Target: transverse speed of sound of NaBr (rock salt) equal to 2.071 km/s ± 0.020 km/s, varying the share of Na replaced by Li. Method: PBEsol, run in Quantum ESPRESSO 7.5. The set of permitted settings is restricted to 0, 25, 50, 75 and 100 %.

Run 1: at 25 %, result 1.993 km/s. The value falls short of the target, and the direction of the dependence is not yet known. A second run at 75 % gives 2.173 km/s. The linear estimate based on the last two runs is 47 %. At 50 %, the nearest setting available, the result is 2.076 km/s. The deviation from 2.071 km/s is within the tolerance. The search is complete after three runs.